Share of Ca replaced by Pb required for a given volume per atom of CaSe (rock salt)

Calculations with PBE in GPAW are used to find the share of Ca replaced by Pb that brings the volume per atom of CaSe (rock salt) to 30.02 Å³ within 0.20 Å³. Calculations are available only at the following settings: 0, 50, 75 and 100 %.

An initial run is made at 75 % and gives 29.17 Å³. This is below the target. As a single run does not show in which direction to move, a second run is made at 100 %. It gives 29.91 Å³. This meets the tolerance, and the search is complete after two runs.